# Searching among crystals that contain arsenic for a given mean nearest-neighbour distance

Among 12 crystals that contain arsenic, one is sought whose mean nearest-neighbour distance equals 2.5641 Å to within 0.0200 Å. Candidates are calculated one by one with PBE in the unnamed plane-wave code. Known values of mean atomic mass for the candidates are listed below.

```
candidate	mean atomic mass (u)
Ga4As2PN (Cm)	59.21
Al3B3AsN5 (Amm2)	21.53
AlGaAsN (R3m)	46.41
GaInSbAs (I2_12_12_1)	95.31
Ga3Sb2As (Imm2)	87.94
Al3AsN2 (Imm2)	30.65
Ga4Sb3As (Amm2)	89.89
Mg5CdAs4 (P-42m)	53.36
ZrCoAs (half-Heusler)	75.03
GaInAsN (Cm)	68.37
InNi2As (Pmn2_1)	76.78
ZnGeAs2 (I-42d)	71.96
```

The choice is guided by earlier results for crystals that contain arsenic. In these, a higher mean atomic mass mostly accompanies a larger mean nearest-neighbour distance.

The first candidate is Al3AsN2. Its mean nearest-neighbour distance comes out as 2.0073 Å. This is too low, so a crystal with a higher mean atomic mass is next: ZnGeAs2, with 71.96 u. It gives 2.4795 Å. A straight line through the two most recent points reaches the target at a mean atomic mass of roughly 79.36 u. The nearest candidate left is InNi2As, at 76.78 u, and its result is 2.4419 Å. InNi2As does not follow the expected trend, since its result lies further from the target. The mean atomic mass is not the only influence. The search is continued. Since the value is too low, the search moves to a higher mean atomic mass. Ga3Sb2As, with 87.94 u, gives 2.5617 Å. The target was 2.5641 Å. This crystal meets it within the tolerance, so the search stops here.